# Crystals with the rock-salt structure: locating a crystal with a prescribed band gap

To identify a crystal with a band gap of 4.74 eV (tolerance 0.30 eV) among 10 crystals with the rock-salt structure, MS2 calculations were run in GPAW 26.7.0 for one candidate at a time. Prior to these calculations, the structures were relaxed with PBEsol.

The table below lists the mean atomic mass, known in advance for each candidate.

```json
[
  {"candidate": "SrO", "mean atomic mass (u)": 51.81},
  {"candidate": "MgO", "mean atomic mass (u)": 20.15},
  {"candidate": "NaF", "mean atomic mass (u)": 20.99},
  {"candidate": "CsI", "mean atomic mass (u)": 129.91},
  {"candidate": "KH", "mean atomic mass (u)": 20.05},
  {"candidate": "FeAs", "mean atomic mass (u)": 65.38},
  {"candidate": "ZnO", "mean atomic mass (u)": 40.69},
  {"candidate": "KI", "mean atomic mass (u)": 83.00},
  {"candidate": "PbS", "mean atomic mass (u)": 119.63},
  {"candidate": "LiF", "mean atomic mass (u)": 12.97}
]
```

For crystals with the rock-salt structure, previous results indicated that a higher mean atomic mass was mostly accompanied by a smaller band gap. This trend was used to choose the next candidate. Starting with LiF, we obtained 9.63 eV. The result was too high, so a crystal with a higher mean atomic mass was chosen next: KI, with a mean atomic mass of 83.00 u. It gave 4.76 eV. This matched the target of 4.74 eV within the tolerance, so this crystal was the one being looked for.